### GaIn3O6 (R3): the biaxial strain in the (11-20) plane for a given band gap

The question is which biaxial strain in the (11-20) plane brings the band gap of GaIn3O6 (R3) to 1.12 eV within 0.02 eV. It is answered by runs with PBEsol in the unnamed code. The available settings are limited to -2.4, -1.2, 0, +1.2 and +2.4 %.

At +1.2 %, the first calculation gives 1.24 eV. The result is too high, and one run cannot show the direction. So the next run is at -1.2 %, which gives 1.41 eV. The linear estimate from the last two runs is about +2.9 %. The next run uses the nearest available setting, +2.4 %, and gives 1.13 eV. This is within the tolerance of the target. The search ends with three runs in total.